Calculations with WC, performed in SIESTA, are used to locate the biaxial strain in the (11-20) plane at which Zn2Cd3Se5 (R3m) has a minimum direct gap of 0.58 eV, within 0.01 eV. All structures entered the calculations already relaxed, the relaxation having been done with r2SCAN. Calculations are available only at the following settings: 0, +0.5, +1 and +1.5 %.

An initial run is made at 0 %, and it gives 0.63 eV. With the extreme setting of the first run giving too high a result, every remaining candidate lay on a single side of it. Of these, +0.5 % was tried next, and the calculation returned 0.58 eV. The value is acceptably close to 0.58 eV, and no further runs are required.